Finding the pressure that gives TaPb2BiO6 (P4/mmm) a target mean nearest-neighbour distance

This page tracks a search for the pressure that brings the mean nearest-neighbour distance of TaPb2BiO6 (P4/mmm) to 2.1950 Å within 0.0010 Å, with each run done in VASP at the r2SCAN level. The calculations can only be carried out at 0, 3, 6 and 9 GPa, so the answer has to come from among these settings.

Starting from 3 GPa, the result is 2.2135 Å. Our current value is too high. Physics points the way here: pressure usually brings the atoms closer together. Following that, we moved to 9 GPa and obtained 2.1952 Å. This lies within the tolerance of the target, so the search ends here, after two runs.